Search among 13 crystals that contain lead for a formation energy of -1.78 eV/atom within 0.09 eV/atom, calculating one candidate at a time with SevenNet-l3i5 in SevenNet 0.13.0.

Mean nearest-neighbour distance for each candidate, from earlier calculations:

| candidate | structure | mean nearest-neighbour distance (Å) |
|---|---|---|
| ZrTiPb2O6 | Pmm2 | 2.054 |
| GePb2S3 | P-3m1 | 2.887 |
| BaPbO3 | cubic perovskite | 2.359 |
| TiSnPb2O6 | I4/m | 2.139 |
| Sc2Zn4CoPb4 | Pmm2 | 2.836 |
| Hf2Pb2N3F3 | Pmmm | 2.261 |
| CaZr2PbO6 | P4mm | 2.134 |
| CdHg2PbSe4 | P3m1 | 2.741 |
| ZnAl2PbO6 | P-6m2 | 2.038 |
| Si7Ge4PbC4 | P3m1 | 2.082 |
| Ca2TiPbO6 | Amm2 | 2.009 |
| MgNb2Pb3O9 | P-3m1 | 2.138 |
| GaPd5Pb | R3m | 2.634 |

For crystals that contain lead, earlier results link a larger mean nearest-neighbour distance mostly to a higher formation energy, which guides the next choice. The first candidate, GePb2S3, gives -0.41 eV/atom. To bring the result down, BaPbO3 was tried, having a smaller mean nearest-neighbour distance of 2.359 Å. It gives -1.68 eV/atom. The last two results, joined by a straight line, reach the target at a mean nearest-neighbour distance of approximately 2.317 Å. The next candidate is therefore Hf2Pb2N3F3 (2.261 Å), giving -1.59 eV/atom. Hf2Pb2N3F3 moved away from the target, against the rule of thumb, so mean nearest-neighbour distance is not all that counts. The search continues. To bring the result down, TiSnPb2O6 was tried, having a smaller mean nearest-neighbour distance of 2.139 Å. It gives -1.83 eV/atom. It is within tolerance, so this is the crystal sought.